### Searching crystals of space group I-4m2 that contain phosphorus for a target formation energy

We now ask which of 11 crystals of space group I-4m2 that contain phosphorus has a formation energy of -0.138 eV/atom, within 0.020 eV/atom, calculating the formation energy for one candidate at a time with LDA in CP2K.

The mean atomic mass of each candidate is known beforehand and is listed below.

| candidate | mean atomic mass (u) |
|---|---|
| Al2InP2N | 40.79 |
| GaIn2Sb2P | 95.64 |
| Al2InAs2P | 58.27 |
| Al2BAs2P | 40.93 |
| AlIn6P7 | 66.62 |
| Al2TlP3 | 58.54 |
| Al3SbP2 | 44.11 |
| Ga2InBi2P | 117.20 |
| GaIn2Bi2P | 124.72 |
| Al3P2N | 26.15 |
| AlGa2In2P5 | 55.09 |

Earlier results for crystals of space group I-4m2 that contain phosphorus show that those with a higher mean atomic mass mostly have a higher formation energy, and this guides our choice among the candidates. Beginning with Al2BAs2P, we find a formation energy of -0.229 eV/atom. As the last result is too low, we pick AlGa2In2P5, whose mean atomic mass of 55.09 u is higher, and find -0.363 eV/atom. The rule of thumb fails for AlGa2In2P5, whose result lies further from the target, and this reminds us that the mean atomic mass is not the only influence. We carry on with the search. Since the value is too low, the search turns to a higher mean atomic mass, choosing GaIn2Sb2P (95.64 u). It gives -0.129 eV/atom. This crystal thus meets the target of -0.138 eV/atom within the tolerance, and the search is complete after three runs.